Among crystals that contain nickel: a crystal with a target Young's modulus

The search is among 11 crystals that contain nickel. The target is a Young's modulus of 34.82 GPa, within 4.00 GPa. Calculations are made singly, with SevenNet-0 in SevenNet.

Earlier work provides volume per atom for each candidate, as listed in the following table.

| candidate | volume per atom (Å³) |
|---|---|
| MnFe2Ni5 (Pmmm) | 11.21 |
| Fe4Ni (Fmmm) | 11.37 |
| CaNi4Si2Pb (P-6m2) | 16.38 |
| Ni2Ru3 (P4/mmm) | 12.77 |
| NiB (CsCl type) | 7.91 |
| NiPdSiGe (P4mm) | 13.89 |
| FeCoNi2PdPt3 (Pmm2) | 13.38 |
| InNiCuSb (Pm) | 17.56 |
| Ni4Si3Ge (Pmc2_1) | 12.56 |
| MnNi3 (Cu3Au type) | 11.27 |
| FeNi3B4 (Cm) | 8.05 |

It has been found for crystals that contain nickel that, where the volume per atom is larger, the Young's modulus is mostly lower. This guides the search.

The first choice is MnFe2Ni5, with a result of 136.23 GPa.

This is too high. So a crystal with a larger volume per atom is taken next: InNiCuSb, with 17.56 Å³. It gives 33.23 GPa.

The target of 34.82 GPa is met by this crystal. The search stops here.